Screening crystals that contain bismuth for a specified maximum zone-centre phonon frequency without LO shift

Among 10 crystals that contain bismuth, a maximum zone-centre phonon frequency without LO shift of 564 cm⁻¹ (tolerance 20 cm⁻¹) is sought. Each candidate is calculated in turn with HSE06 using the unnamed code.

The mean nearest-neighbour distance of each candidate is known from previous calculations:

```
candidate           mean nearest-neighbour distance (Å)
SrBi2O6 (P-31m)                                  2.1482
Tl4Bi3Sb (I4/mmm)                                3.3160
BiFeO3 (R3c)                                     2.0021
MgSn2Bi2 (R-3m)                                  3.0492
CuBiS2 (I-42d)                                   2.4480
InBi2BrO4 (P4/mmm)                               2.3813
Ba2TaBiO6 (Fm-3m)                                2.2282
Bi2SO2 (Pnnm)                                    2.3504
Bi4TeSO4 (Cmmm)                                  2.5149
SrBiAsO6 (P312)                                  1.9490
```

The choice follows a trend seen in earlier results for crystals that contain bismuth: where the mean nearest-neighbour distance is larger, the maximum zone-centre phonon frequency without LO shift is mostly lower.

The first candidate is SrBiAsO6, with a calculated maximum zone-centre phonon frequency without LO shift of 683 cm⁻¹. The result exceeds the target. Next is a crystal with a larger mean nearest-neighbour distance, Ba2TaBiO6 (2.2282 Å), which gives 821 cm⁻¹. Contrary to the rule of thumb, Ba2TaBiO6 is further from the target than the previous candidate. The mean nearest-neighbour distance is not the only factor. To bring the value down, Bi4TeSO4 is taken next, with a larger mean nearest-neighbour distance of 2.5149 Å. It gives 478 cm⁻¹. A straight line through the last two results puts the target at a mean nearest-neighbour distance of about 2.4430 Å. Of the remaining candidates, CuBiS2 comes nearest, with 2.4480 Å. It gives 280 cm⁻¹. With CuBiS2, the result went the wrong way, so the mean nearest-neighbour distance is not all that counts. The search goes on from here. Since the value is below the target, a candidate with a smaller mean nearest-neighbour distance follows: Bi2SO2, at 2.3504 Å. Result: 565 cm⁻¹. This is the crystal sought, and the search ends.